At which share of Zr replaced by Hf does the lattice parameter a of ZrSe2 (Pca2_1) come to 6.641 Å, within 0.003 Å? This was determined from PET-OMAD-S calculations in UPET. Runs can only be performed at the following settings: 0, 25, 50, 75 and 100 %.

At 50 %, a value of 6.614 Å is obtained. As the result is too low and the direction is not yet clear from one point, 0 % was tried as well. This gives 6.641 Å. The result is close enough to the target of 6.641 Å, and two runs were needed in total.